We search 13 crystals that contain barium for a mean nearest-neighbour distance of 2.8823 Å, within 0.0500 Å, calculating one candidate at a time with PBEsol in Quantum ESPRESSO 7.5.

The candidates and their known mean atomic masses are as follows.

\begin{tabular}{lr}
\hline
candidate & mean atomic mass (u) \\
\hline
BaSeS (Cc) & 82.79 \\
BaLaMg4 (F-43m) & 62.24 \\
BaZrNbPbO6 (I4/mmm) & 62.47 \\
BaPbTe2 (P4/mmm) & 149.93 \\
Ba2TiMnO6 (Fm-3m) & 47.35 \\
BaS (zinc blende) & 84.70 \\
BaSrNbAlO6 (F-43m) & 44.08 \\
BaHgP (P6\_3/mmc) & 122.96 \\
Ba2ZrRuO6 (P4/mmm) & 56.29 \\
Ba2LaNbO6 (C2/m) & 60.25 \\
BaMgAg2P2O8 (P-3m1) & 40.52 \\
BaLiTeF (P4/nmm) & 72.72 \\
BaSrTiSnO6 (F-43m) & 48.75 \\
\hline
\end{tabular}

For crystals that contain barium, previous calculations show a trend: the mean atomic mass and the mean nearest-neighbour distance mostly rise together. A higher mean atomic mass therefore suggests a larger mean nearest-neighbour distance. We begin with BaLiTeF. Its mean nearest-neighbour distance comes out as 2.7113 Å. The last value is too low. A higher mean atomic mass points to BaSeS, at 82.79 u, which gives 2.5782 Å. The calculation for BaSeS moved away from the target. The mean atomic mass is therefore not the only guide, but the search goes on. To raise the result, we choose BaHgP, whose mean atomic mass of 122.96 u is higher. The calculation gives 2.8953 Å. Its value matches the target of 2.8823 Å within the tolerance, so this is the crystal the search looked for.